## Finding a crystal with a given transverse speed of sound among crystals of four elements

The task is to find, among 11 crystals of four elements, one with a transverse speed of sound of 2.6 km/s to within 0.1 km/s. I run SevenNet-l3i5 in SevenNet for one candidate after another.

From earlier calculations I already have the volume per atom for every candidate:

```
candidate    structure  volume per atom (Å³)
SiGeSn2O8           Pm                 10.65
VGaSi2O8         I-4m2                  9.79
Mn2SeSO8          Amm2                 13.31
HfTi2WO8          Pmmm                 11.69
YScGa4N6            Cm                 13.12
Mg6Te4SeS           P3                 31.10
ScInCu2O4        P-3m1                 13.61
LaLuAl2O6           R3                 10.78
Al7Co4NiPt2         Pm                 12.58
LuYV2O8            I-4                 11.92
Sr2NiCuP2        P-6m2                 20.52
```

In earlier results for crystals of four elements, the transverse speed of sound mostly went down when the volume per atom went up. This guides the search.

My first run is for VGaSi2O8, and the result is 4.1 km/s. That is too high, so I take a crystal with a larger volume per atom next: Mg6Te4SeS, whose volume per atom is 31.10 Å³. It gives 2.0 km/s. The result is below the target. Next is Sr2NiCuP2, with a smaller volume per atom of 20.52 Å³, which gives 2.7 km/s. This crystal meets the target, and I end the search.